We want the share of Al replaced by Ga at which AlBPN (P-6m2) has a lattice parameter a of 3.1959 Å. A deviation of up to 0.0030 Å is acceptable. The calculations use PBEsol+D3(BJ) in GPAW 26.7.0. Runs are possible only at the settings 0, 33.3, 66.7 and 100 %.

Step 1: run at 0 %. The value is 3.1545 Å. A first result below the target at the outermost setting leaves only one direction open. The search therefore turns to 66.7 % and finds 3.1964 Å.

That is close enough to 3.1959 Å. No further run is needed. For exactly 3.1959 Å, interpolation between the runs suggests about 65.9 %.